The goal is a density of 5.77 g/cm³ for Ge6Te3Se2S (C2/m), within 0.01 g/cm³. The setting varied is the pressure. Calculations use PET-OMat-S in UPET 0.3.1. The available settings are limited to 0, 0.5, 1 and 1.5 GPa.

The search starts at 0 GPa. The result is 5.71 g/cm³.

The current value is too low. It is known that pressure raises the density. The search therefore moves to 0.5 GPa, which gives 5.76 g/cm³.

This meets the tolerance. The workflow ends the search.